The question for Ga3AlN4 (P3m1) is at which biaxial strain in the (0001) plane its mean nearest-neighbour distance reaches 1.9424 Å, within 0.0010 Å. I am answering it with r2SCAN calculations in the unnamed code. My runs are restricted to 0, +1, +2 and +3 %.

My first calculation was at 0 %. The result is 1.9230 Å.

The value so far was too low. Since stretching a crystal usually moves its atoms apart, I moved to +1 %, on the side this points to, and obtained 1.9328 Å.

From a straight line through the two most recent points, the target should be near +2.0 %. Running at +2 %, the closest available setting, gives 1.9421 Å.

Since this is within the tolerance, no further runs were needed.